Among 12 crystals that contain aluminium, one is wanted with a band gap of 3.20 eV, give or take 0.10 eV. The band gap comes from RPBE calculations in GPAW, run for one candidate at a time.

For each candidate, the mean nearest-neighbour distance is known from earlier calculations:

| candidate | mean nearest-neighbour distance (Å) |
|---|---|
| Al2InAs3 (P3m1) | 2.53 |
| Al2GaAs3 (P3m1) | 2.50 |
| AlP (wurtzite) | 2.40 |
| Al2Ni (Immm) | 2.57 |
| AlH3 (Pnnm) | 1.72 |
| GaAlN2 (P3m1) | 1.94 |
| Al3Co (P4/mmm) | 2.57 |
| Ca3Hf3Al2C2 (P-4m2) | 2.52 |
| AlGaCu2O4 (P-3m1) | 1.93 |
| ScAlCu2O4 (P-3m1) | 1.93 |
| Al5InSb6 (P3m1) | 2.72 |
| AlFe3 (Fm-3m) | 2.52 |

For crystals that contain aluminium, earlier results point to a simple pattern: the mean nearest-neighbour distance and the band gap tend to move in opposite directions. A larger mean nearest-neighbour distance mostly means a smaller band gap, and the choice follows from that.

First up is Al2GaAs3, with a result of 0.90 eV. Since the result is below the target, a crystal with a smaller mean nearest-neighbour distance comes next. AlH3, at 1.72 Å, gives 3.27 eV. That is close enough to 3.20 eV, which makes this the crystal the search was after.